This entry documents a search among 12 crystals with the rock-salt structure for an elastic constant C11 of 296 GPa (tolerance 10 GPa), evaluating candidates individually with PET-OMat-S in UPET.

The volume per atom of each candidate is known from earlier calculations and is listed below.

\begin{tabular}{lr}
\hline
candidate & volume per atom (Å³) \\
\hline
AlN & 8.42 \\
ZrSi & 19.68 \\
NbC & 11.43 \\
GeTe & 27.01 \\
CeS & 23.08 \\
YAs & 24.77 \\
KF & 19.92 \\
HfP & 17.95 \\
GeS & 20.10 \\
CuO & 9.56 \\
ZnSe & 19.47 \\
TbBi & 32.09 \\
\hline
\end{tabular}

The choice of candidate is guided by earlier results for crystals with the rock-salt structure: where the volume per atom is larger, the elastic constant C11 is mostly lower.

For ZnSe, the first crystal calculated, the elastic constant C11 is 125 GPa. Too low, so the search moves to a smaller volume per atom. NbC, with 11.43 Å³, gives 582 GPa. A straight line through the last two results puts the target at a volume per atom of about 16.46 Å³. Of the remaining candidates, HfP comes nearest (17.95 Å³) and gives 343 GPa. After three runs, the search is complete and has not found the wanted crystal. The interval from 17.95 Å³ to 19.47 Å³ is where its volume per atom is expected to lie, judging by the results so far and the search rule, yet no remaining candidate falls inside it. The value closest to the aim of 296 GPa was 343 GPa, obtained for HfP.